## Search among crystals of space group Cm for a given minimum direct gap

We screen 9 crystals of space group Cm for a minimum direct gap of 0.290 eV, within 0.060 eV, calculating one candidate after another with LDA in GPAW 26.7.0. Structural relaxation preceded these calculations and was done with PBE.

The candidates, with their known mean atomic mass:

| candidate | mean atomic mass (u) |
|---|---|
| GeSnSb4Se8 | 94 |
| AlIn3O6 | 47 |
| ScSb3Te3Se3 | 103 |
| Al3SbAs2 | 59 |
| Sc2AlGa3N6 | 34 |
| Mg2CdO3 | 35 |
| Ga3InN4 | 48 |
| Zn2Al3GaO8 | 29 |
| Ga2AsP | 61 |

The choice is guided by earlier results for crystals of space group Cm: where the mean atomic mass is higher, the minimum direct gap is mostly smaller. The first candidate is Ga3InN4, with a minimum direct gap of 0.908 eV. The result is too high. Next is Ga2AsP, whose mean atomic mass is higher (61 u), giving 0.657 eV. Too high, so we move to a higher mean atomic mass: GeSnSb4Se8, with 94 u, gives 0.254 eV. The result is within tolerance, and the search ends with this crystal after three runs.